We searched for the biaxial strain in the (0001) plane at which the in-plane stress of SrCaCd4Sb4 (P-3m1) equals −1.0 GPa to within 0.1 GPa. All runs used PBEsol as implemented in Quantum ESPRESSO 7.5. No setting other than -1, -0.5, +0.5 and +1 % is accessible to the calculations.

The initial run at +0.5 % resulted in 0.5 GPa. So far the result is too high. It is known that more stretching needs more tensile stress. The search therefore moves to −0.5 %. There the value is −0.5 GPa. A linear estimate from the last two runs places the target near −1.00 %. We used the nearest available setting, −1 %, and obtained −1.0 GPa. The run at −1 % gave −1.0 GPa, which meets the target of −1.0 GPa. The search took three runs.

The table that follows reports each run in the order of calculation.

| strain (%) | in-plane stress (GPa) |
|---|---|
| 0.5 | 0.5 |
| −0.5 | −0.5 |
| −1 | −1.0 |